### Which of the crystals of space group R3m has the wanted effective hole mass

Problem: which of 8 crystals of space group R3m has an effective hole mass of 2.366 mₑ, within 0.100 mₑ? The effective hole mass is calculated with MS2 in GPAW, one candidate at a time. The crystal structures were relaxed beforehand with another method, r2SCAN.

Known minimum direct gaps of the candidates, from earlier calculations, are listed below.

| candidate | minimum direct gap (eV) |
|---|---|
| NaGeNO | 0.8 |
| CdSnTe2 | 1.1 |
| CsClO3 | 5.9 |
| RbClO3 | 5.8 |
| AlTlAsP | 0.5 |
| KClO3 | 5.6 |
| NaCNO | 5.0 |
| HfTiPb2O6 | 2.8 |

Earlier results for crystals of space group R3m show that those with a larger minimum direct gap mostly have a larger effective hole mass. This guides the choice of the next candidate.

Candidate one, RbClO3, has an effective hole mass of 3.685 mₑ.

The result lies above the target, so HfTiPb2O6, whose minimum direct gap is smaller at 2.8 eV, is tried. It gives 0.590 mₑ.

A straight line through the last two results puts the target at a minimum direct gap of about 4.5 eV. Of the crystals left, NaCNO comes nearest (5.0 eV) and gives 2.352 mₑ.

The search therefore ends here, after three runs, with the crystal that reaches 2.366 mₑ.